## Reaching a chosen density in Lu2YSc3O9 (P3m1) by adjusting biaxial strain in the (0001) plane

At which biaxial strain in the (0001) plane does the density of Lu2YSc3O9 (P3m1) reach 6.499 g/cm³, within 0.020 g/cm³? To answer this, calculations with r2SCAN in VASP are run at several settings. Runs can be made at -3, -1.5, 0, +1.5 and +3 %, but not at values in between or beyond these.

The first run, at 0 %, gives 6.584 g/cm³. The result up to this point is too high. It is known that stretching a crystal usually lowers its density, so the setting has to be shifted accordingly, and with +3 % the calculation gives 6.428 g/cm³. Drawing a straight line through the two latest results, we expect the target near +1.6 %. We therefore run at +1.5 %, the closest setting available, and obtain 6.503 g/cm³. This meets the target of 6.499 g/cm³ within the tolerance, and so the search is finished.